We search for the pressure that sets the linear thermal expansion coefficient at 300 K of PbSe (rock salt) to 18 ×10⁻⁶/K within 1 ×10⁻⁶/K. Each run uses PBE in Quantum ESPRESSO 7.5. Calculations are available only at 0, 2, 4 and 6 GPa.

At 0 GPa, the first calculation yields 24 ×10⁻⁶/K. The opening run, at an extreme setting, returns too high a value. This leaves settings on one side only. With 4 GPa, the result is 13 ×10⁻⁶/K. Fitting a straight line to the last two points gives roughly 2.2 GPa. The nearest setting we can use is 2 GPa. It returns 17 ×10⁻⁶/K. This is within the tolerance, so no further run is needed.

A complete list of runs, in order of execution, follows.

```
pressure (GPa)  linear thermal expansion at 300 K (×10⁻⁶/K)
0                                                        24
4                                                        13
2                                                        17
```